# Adjusting the strain along [0001] under uniaxial stress to reach a target band gap in Si7GeC8 (P3m1)

Our goal is a band gap of 1.90 eV for Si7GeC8 (P3m1), within 0.01 eV, and the setting we can change is the strain along [0001] under uniaxial stress. We find it by running PBEsol calculations in VASP. Only the following settings are open to us for calculations: -1, 0, +1 and +2 %. Any answer must come from one of these.

We begin at +1 %. This first run gives 1.80 eV. So far the value is too low. To learn which way to move, we need a second point, and we take it at +2 %. The result is 1.74 eV. A linear estimate from the last two runs puts the target at about -0.7 %. The nearest setting we can use is -1 %, which gives 1.89 eV. This is within the tolerance, so we stop. In total the search needed three runs.